The aim is to find the biaxial strain in the (001) plane at which FeNiSeS (Pmm2) attains an in-plane stress of -2.41 GPa, to within 0.20 GPa. Calculations with rev-vdW-DF2 in VASP 6.6.1 provide the answer. We restrict the runs to -2, -1, +1 and +2 %, and no intermediate settings are computed.

At +1 %, the first calculation yields 1.10 GPa. The value so far is too high. Since more stretching needs more tensile stress, the search moves to -2 %, which gives -2.30 GPa. This meets the target of -2.41 GPa within the tolerance, so no further runs are needed.